**Search over biaxial strain in the (001) plane for a target volume per atom of YSc6InN8 (C2/m)**

The volume per atom of YSc6InN8 (C2/m) should reach 11.96 Å³ within 0.03 Å³. The biaxial strain in the (001) plane is varied to find the point. Method: PBEsol, program: VASP 6.6.1. The choice is limited to 0, +1, +2 and +3 %. Runs at other settings are not possible.

Starting point: 0 %. Result: 11.79 Å³. The result is too low. From physics, stretching a crystal usually gives it more volume. That points to +2 % as the next setting. +2 % gives 12.13 Å³. A straight line through the last two runs reaches the target at about +1.0 %. The nearest available setting is +1 %. It gives 11.96 Å³. This is within the tolerance. The search ends here.

Each run from the steps above is listed here. The order is the order of the runs.

\begin{tabular}{lr}
\hline
strain (\%) & volume per atom (Å³) \\
\hline
0 & 11.79 \\
2 & 12.13 \\
1 & 11.96 \\
\hline
\end{tabular}